For Pt2Si (I4/mmm), the maximum zone-centre phonon frequency without LO shift is to be brought to 327 cm⁻¹, within 2 cm⁻¹, by varying the biaxial strain in the (001) plane. Calculations with PET-MAD-S 1.6 in UPET supply the values. The accessible settings are limited to -3, -1.5, +1.5 and +3 %.

Run one is made at -3 % and gives 332 cm⁻¹. A value too high at the extreme setting leaves settings on one side only. Of these, -1.5 % comes next. Its result is 326 cm⁻¹. This is within the tolerance, and the search ends. An interpolation between the runs places the exact value of 327 cm⁻¹ near -1.75 %.